Target: a band gap of 1.197 eV, within 0.100 eV, among 14 crystals of two elements. Each candidate is calculated in turn with LAK in VASP. A separate rev-vdW-DF2 relaxation preceded these calculations. The candidates, with their known mean atomic mass:

| candidate | structure | mean atomic mass (u) |
|---|---|---|
| PdTe2 | CdI2 type | 120.54 |
| GeC | P-6m2 | 42.32 |
| FeBr2 | CdI2 type | 71.88 |
| BP | P-6m2 | 20.89 |
| GeS | R3m | 52.34 |
| MoS2 | CdI2 type | 53.36 |
| ZrSe2 | CdI2 type | 83.06 |
| BN | P6_3/mmc | 12.41 |
| GeS | Pnma | 52.34 |
| WS3 | P-42_1m | 70.00 |
| PtTe2 | CdI2 type | 150.09 |
| MnBr2 | CdI2 type | 71.58 |
| WSe2 | R3m | 113.93 |
| ReTe2 | R3m | 147.14 |

Previous results for crystals of two elements indicate that a higher mean atomic mass mostly comes with a smaller band gap. Candidates were chosen with this in mind.

For PtTe2, taken first, the band gap is 0.000 eV. To bring the result up, WSe2 is calculated next, with a lower mean atomic mass of 113.93 u. It gives 1.195 eV. This crystal meets the target. The search was completed in two runs.